### Searching among crystals of space group P3m1 for a given minimum direct gap

To find which of 14 crystals of space group P3m1 has a minimum direct gap of 0.82 eV within 0.08 eV, candidates are calculated one at a time with MS2 in GPAW. The calculations start from structures that had already been relaxed with r2SCAN. For each candidate, the mean atomic mass is already known:

| candidate | mean atomic mass (u) |
|---|---|
| SiSn | 73 |
| AlB2PN2 | 18 |
| Cd3Pb3SeS5 | 100 |
| AlBP2 | 25 |
| SiGe5 | 65 |
| Zn3Cd3SeS5 | 64 |
| AlGa4InP6 | 51 |
| GaB2As3 | 53 |
| AlGa4InAs6 | 73 |
| AlGa4InN6 | 42 |
| Si5SnC6 | 28 |
| GaB2SbP2 | 46 |
| Al2AsP | 40 |
| AlGaInAs3 | 73 |

The choice is guided by a trend seen in earlier results for crystals of space group P3m1: those with a higher mean atomic mass mostly show a smaller minimum direct gap.

The search starts with AlGaInAs3, whose minimum direct gap comes out as 0.56 eV. The result is below the target. The next candidate, SiGe5, has a lower mean atomic mass of 65 u and gives 0.82 eV. Since the value is within the tolerance, this crystal is the answer, and no further crystals need to be checked.